Target: a change in volume per atom of 4.1 %, within 0.2 %, for one of 12 antimony-doped crystals that contain sulfur. Calculations are done one at a time with PBE+D3(BJ) in VASP 6.6.1. Earlier calculations give the distance to the site's neighbours of each candidate:

```json
[
  {"candidate": "ZrHfSe2S2", "crystal structure": "Pm", "defect": "Sb-doped, cell of 24 atoms", "mean distance to neighbours (Å)": 2.91},
  {"candidate": "InS", "crystal structure": "R3m", "defect": "Sb-doped, cell of 28 atoms", "mean distance to neighbours (Å)": 2.77},
  {"candidate": "NbMoS4", "crystal structure": "P-6m2", "defect": "Sb-doped, cell of 24 atoms", "mean distance to neighbours (Å)": 2.57},
  {"candidate": "Sn5Se9S", "crystal structure": "P3m1", "defect": "Sb-doped, cell of 45 atoms", "mean distance to neighbours (Å)": 2.95},
  {"candidate": "Mo4Te3Se2S3", "crystal structure": "P3m1", "defect": "Sb-doped, cell of 36 atoms", "mean distance to neighbours (Å)": 2.77},
  {"candidate": "Sn4Se7S", "crystal structure": "P3m1", "defect": "Sb-doped, cell of 36 atoms", "mean distance to neighbours (Å)": 2.95},
  {"candidate": "Pt3Se5S", "crystal structure": "P3m1", "defect": "Sb-doped, cell of 36 atoms", "mean distance to neighbours (Å)": 2.65},
  {"candidate": "W2Mo2Se3S5", "crystal structure": "P3m1", "defect": "Sb-doped, cell of 36 atoms", "mean distance to neighbours (Å)": 2.60},
  {"candidate": "La4Te3S3", "crystal structure": "R3m", "defect": "Sb-doped, cell of 30 atoms", "mean distance to neighbours (Å)": 3.19},
  {"candidate": "ReMoTeS3", "crystal structure": "P3m1", "defect": "Sb-doped, cell of 24 atoms", "mean distance to neighbours (Å)": 2.80},
  {"candidate": "Al2SeS", "crystal structure": "P-6m2", "defect": "Sb-doped, −2.25% biaxial strain in the (0001) plane, cell of 32 atoms", "mean distance to neighbours (Å)": 2.67},
  {"candidate": "BiSCl", "crystal structure": "Pnma", "defect": "Sb-doped, cell of 24 atoms", "mean distance to neighbours (Å)": 3.00}
]
```

Guide for the choice: in earlier results for antimony-doped crystals that contain sulfur, a larger distance to the site's neighbours mostly comes with a smaller change in volume per atom. The first calculation, for Sb-doped Al2SeS, gives 1.7 %. The result is below target. Next comes Sb-doped NbMoS4, whose distance to the site's neighbours is smaller at 2.57 Å, and it gives 4.2 %. Search ends at Sb-doped NbMoS4, which gives 4.2 %.